Looking through crystals of two elements to match a required Debye temperature

I wanted to find out which of 14 crystals of two elements had a Debye temperature of 590.0 K, within 10.0 K. The candidates were calculated one at a time with PBEsol in GPAW 26.7.0. Earlier calculations had given the mean nearest-neighbour distance for each candidate, as shown in the following table.

```
candidate	structure	mean nearest-neighbour distance (Å)
HfO2	fluorite	2.19
HfAl2	cubic Laves	2.77
LiMg	P4/mmm	2.96
ReO3	ReO3 type	1.87
LaCu	CsCl type	3.11
WP	WC type	2.45
HgS	wurtzite	2.55
CoAg	P4/nmm	2.53
SrSi2	P4_132	2.67
Mg3Sn	Cu3Au type	3.14
Al2Pt	antifluorite	2.56
TiPt3	Cu3Au type	2.76
SnO2	rutile	2.06
InSb	wurtzite	2.81
```

Since earlier results for crystals of two elements mostly paired a larger mean nearest-neighbour distance with a lower Debye temperature, this was used to decide which candidate to try.

The search began with HfO2. Its Debye temperature came out as 498.5 K.

The value was too low. The next candidate therefore had a smaller mean nearest-neighbour distance: ReO3, with 1.87 Å, which gave 594.6 K.

This identified the crystal that had been sought, so no more candidates were checked.